Finding the uniaxial strain along x that gives SiO2 (rutile) a chosen volume per atom

Goal: a volume per atom of 7.85 Å³ for SiO2 (rutile), within 0.01 Å³, by choosing the uniaxial strain along x. Method: PBEsol, run in the unnamed code. Runs are available only at 0, +0.6, +1.2, +1.8, +2.4 and +3 %.

At +2.4 %, the first run yields 8.04 Å³. At this point the value is too high. A known fact helps here: stretching a crystal usually gives it more volume. It points the search toward +0.6 %. The value for +0.6 % is 7.90 Å³. A straight line through the last two runs reaches the target at about -0.04 %. The nearest available setting is 0 %. It gives 7.85 Å³. That result is close enough to the target of 7.85 Å³. The search stops here.

All runs so far are collected below in the order in which they were carried out.

```
strain (%)  volume per atom (Å³)
2.4                         8.04
0.6                         7.90
0                           7.85
```